## Search for a target density of states near the Fermi level among films with (001) faces that contain nickel

Which of 11 films with (001) faces that contain nickel has a density of states near the Fermi level of 1.1 states/eV per atom, within 0.1 states/eV per atom? To answer this, the density of states near the Fermi level is calculated for one candidate at a time with PBE in VASP. Each candidate's mean nearest-neighbour distance, from earlier calculations, appears in the table below.

| candidate | crystal structure | film | mean nearest-neighbour distance (Å) |
|---|---|---|---|
| FeNi(001) | P2/m | 6.2 Å | 2.48 |
| Ni2AgAu2(001) | – | 7 Å, Ni at the surface | 2.56 |
| NiAsSe(001) | P2_13 | 11.8 Å | 2.39 |
| Ni2Pt3(001) | – | 10 Å, Ni at the surface | 2.60 |
| NiSb2(001) | Pnnm | 9.7 Å | 2.49 |
| CoNiSi2(001) | P2_1 | 4.5 Å | 2.29 |
| Ni4Si2GeSn(001) | – | 12 Å, Sn at the surface | 2.33 |
| NiO(001) | rock salt | 12.6 Å | 2.06 |
| Fe2Ni3(001) | Immm | 6.3 Å | 2.44 |
| Ni3Ag2Sn2(001) | C2/m | 10.2 Å | 2.55 |
| Fe2CoNi2(001) | – | 13 Å, Co at the surface | 2.46 |

For films with (001) faces that contain nickel, earlier results indicate that the density of states near the Fermi level is mostly higher where the mean nearest-neighbour distance is larger. This trend guides the choice.

The first candidate is Ni2Pt3(001), with a calculated density of states near the Fermi level of 1.5 states/eV per atom.

This is too high, so a crystal with a smaller mean nearest-neighbour distance comes next: Fe2Ni3(001), whose mean nearest-neighbour distance is 2.44 Å. It gives 1.1 states/eV per atom.

In total two runs were needed to find the crystal that was looked for.